## Crystals of space group I-4 that contain selenium screened by elastic constant C12

The aim is to find, among 8 crystals of space group I-4 that contain selenium, one with an elastic constant C12 of 52.9 GPa, within 2.0 GPa. Candidates are calculated one after another with PBEsol in GPAW 26.7.0. The table below gives the formation energy of every candidate, taken from earlier calculations.

| candidate | formation energy (eV/atom) |
|---|---|
| CdCuAgSiSe4 | -0.335 |
| ZnAlGaSe4 | -0.705 |
| LiZnPSe4 | -0.480 |
| CaGa2Se4 | -0.945 |
| ZnGaInSe4 | -0.592 |
| Ga4SeC2S | -0.089 |
| GaCuHg2Se4 | -0.346 |
| Zn5Te4Se | -0.449 |

For crystals of space group I-4 that contain selenium, earlier results show that the elastic constant C12 is mostly higher where the formation energy is higher. This helps in choosing which candidate to try.

First comes ZnAlGaSe4, with an elastic constant C12 of 29.9 GPa. The value lies below the target, so the next candidate needs a higher formation energy. Zn5Te4Se, with -0.449 eV/atom, gives 35.0 GPa. Too low. The search moves to a higher formation energy and takes CdCuAgSiSe4 (-0.335 eV/atom). Its result is 57.8 GPa. The last two results, on a straight line, point to a formation energy of about -0.360 eV/atom. Among those left, GaCuHg2Se4 is closest with -0.346 eV/atom. Its result is 53.1 GPa. That matches the target of 52.9 GPa, so this is the crystal sought. The search stops here.